The question was which of 13 crystals of four elements has a formation energy of -0.2970 eV/atom, to within 0.0300 eV/atom. I calculated the formation energy for one candidate at a time with PBE+D3(BJ) in GPAW.

For guidance, the table below gives the known mean atomic mass of each candidate.

| candidate | structure | mean atomic mass (u) |
|---|---|---|
| Sn4Te2Se3S3 | Pm | 89 |
| GaInBiAs | Pmm2 | 117 |
| ScCuAsCl | R3m | 55 |
| NbPtTe2Se2 | P2/m | 117 |
| TaW3Se4S4 | P3m1 | 98 |
| VPd2Te4Se2 | P3m1 | 104 |
| Y2C2IBr | Cm | 68 |
| GaCuTeSe | P-6m2 | 85 |
| NbSn2Se2S4 | Cm | 69 |
| Re3Te2Se2Br | P-1 | 131 |
| ZrWTe2S2 | Pm | 99 |
| ReWSe2S2 | P-3m1 | 99 |
| Mo4Te3Se3S2 | Pm | 89 |

Within crystals of four elements, earlier results point to a higher formation energy for those with a higher mean atomic mass in most cases, so I used that as a guide. The search began with GaInBiAs, giving -0.0329 eV/atom. That is too high, so the next candidate had a lower mean atomic mass: ZrWTe2S2, at 99 u. It gave -0.7934 eV/atom. Too low, so I moved to a crystal with a higher mean atomic mass, namely VPd2Te4Se2 (104 u), which gave -0.2866 eV/atom. This crystal fits the target, so no further candidates needed checking.